To find an effective electron mass of 0.26 mₑ, within 0.01 mₑ, among 9 crystals that contain boron, we calculate the effective electron mass of single candidates in turn, with SCAN in GPAW 26.7.0.

For each candidate, the table lists the band gap from earlier calculations.

```
candidate       band gap (eV)
BN (wurtzite)           5.732
CuBSe2 (I-42d)          1.705
GaBAsP (Pmm2)           0.400
GaBN2 (P3m1)            3.589
BP (wurtzite)           1.251
GaBP2 (P3m1)            0.598
AlBN2 (P3m1)            4.854
InBN2 (P3m1)            1.162
B2Te5 (I4/m)            0.932
```

Among crystals that contain boron, a larger band gap has mostly gone together with a larger effective electron mass in earlier results, and this guides our choice.

Starting with BN, we obtain 0.41 mₑ. The result is above the target. We therefore try CuBSe2, with a smaller band gap of 1.705 eV, and obtain 0.42 mₑ. The result for CuBSe2 moved away from the target, against the rule of thumb, so the band gap is not all that counts. We continue the search. Since we are above the target, we choose a crystal with a smaller band gap. GaBAsP, at 0.400 eV, gives 0.26 mₑ. The search is finished, since this crystal comes close enough to 0.26 mₑ. It took three runs.